Screening films that contain arsenic for their electron affinity

The task here is to find, among 16 films that contain arsenic, a crystal whose electron affinity is 4.411 eV within 0.030 eV. Each candidate is calculated in turn with HSE06 in the unnamed plane-wave code. The geometries entering these calculations come from an earlier relaxation with r2SCAN. As a starting point, earlier calculations supply the band gap of each candidate, summarised below.

| candidate | crystal structure | film | band gap (eV) |
|---|---|---|---|
| CuSiAsS(11-20) | R3m | 9.4 Å | 0.992 |
| CuPbAsO4(001) | P-1 | 15.0 Å | 2.855 |
| BiAsSe(110) | Pnma | 3.5 Å | 0.850 |
| CuGeAsSe(11-20) | R3m | 7.9 Å | 0.908 |
| Ga2In3As3P2(11-20) | R3m | 6.2 Å | 1.043 |
| BaHfAs2(11-20) | R-3m | 4.0 Å | 1.625 |
| Ga3InSb2As2(11-20) | P3m1 | 10.7 Å | 1.182 |
| GaInAs2(11-20) | R3m | 10.4 Å | 1.407 |
| In6SbAs2P3(10-10) | P31m | 13.0 Å | 1.454 |
| Al2CuAsSe2(100) | I-4m2 | 7.9 Å | 0.809 |
| In2AgAsSe2(100) | I-4m2 | 10.7 Å | 0.200 |
| AlGa4As5(11-20) | R3m | 8.0 Å | 1.677 |
| FeAsSe(010) | P2_1/c | 11.6 Å | 0.437 |
| Ga2AgAsSe2(100) | I-4m2 | 4.0 Å | 0.939 |
| Al3InBAs5(11-20) | R3m | 7.9 Å | 1.591 |
| In2CuAsSe2(100) | I-4m2 | 4.2 Å | 1.419 |

The search is guided by a trend seen in earlier results for films that contain arsenic, namely that those with a larger band gap mostly have a smaller electron affinity.

1. Our first calculation is for BaHfAs2(11-20), and the result is 2.569 eV.
2. Since the value is too low, we choose FeAsSe(010), which has a smaller band gap of 0.437 eV. The calculation yields 4.404 eV.

This crystal therefore meets the target of 4.411 eV within the tolerance, and the search ends after two runs.